Which strain along [0001] under uniaxial stress brings NbMoN2 (P-3m1) to the set density

Target: a density of 8.965 g/cm³ for NbMoN2 (P-3m1), within 0.006 g/cm³, to be reached by adjusting the strain along [0001] under uniaxial stress. Runs use LDA in SIESTA 5.4.2. Possible settings: -3, -2, -1 and 0 % only.

Run one is at −3 % and gives 9.053 g/cm³. Current result too high, and stretching a crystal usually lowers its density, so the search moves to −1 %. Result: 8.966 g/cm³. Close enough to 8.965 g/cm³, and the search stops here.